**Mg2GeSnN4 (Pc): choosing the biaxial strain in the (001) plane to obtain a given band gap**

To find the biaxial strain in the (001) plane that brings the band gap of Mg2GeSnN4 (Pc) to 1.527 eV within 0.010 eV, a series of PBE+D3(BJ) calculations was run in VASP. Calculations are, however, available only at -1, 0, +1 and +2 %, so the answer must be drawn from these settings alone.

A first calculation at 0 % produces 1.759 eV. To learn how the value responds, a second calculation is carried out at +1 %, the first having come out too high. It yields 1.655 eV. A linear estimate from the last two points places the target near +2.2 %, so the next run is at +2 %, the closest setting available. It gives 1.533 eV. With the target met to within the tolerance, nothing further is required.